The goal is a band gap of 1.307 eV for YAgSeO (R3m), within 0.040 eV. We change the pressure and calculate the band gap with r2SCAN, using VASP. We did not relax the structures with the same method. The relaxation was done before, with PBEsol. You can run the calculation at 0, 4, 8, 12 and 16 GPa, but at no other setting.

We start at 12 GPa. The result is 1.145 eV. The value is too low. We do not yet know the direction. A second run at 8 GPa gives 0.984 eV.

A straight line through the last two runs reaches the target at about 16.0 GPa. The nearest available setting is 16 GPa. It gives 1.292 eV. This is within the tolerance, so the search ends.